For GaAlAs2 (P3m1), find the pressure that gives a volume per atom of 23.11 Å³, within 0.03 Å³. Method PBE, program VASP. The settings are limited to 0, 0.5, 1, 1.5 and 2 GPa.

The first setting, 0.5 GPa, gives 23.46 Å³.

Because pressure lowers the volume per atom and the current value is too high, 1 GPa is tried next. It gives 23.28 Å³.

The last two points, joined by a straight line, give about 1.47 GPa. Closest available is 1.5 GPa, giving 23.12 Å³.

This lies within tolerance. No further runs are needed.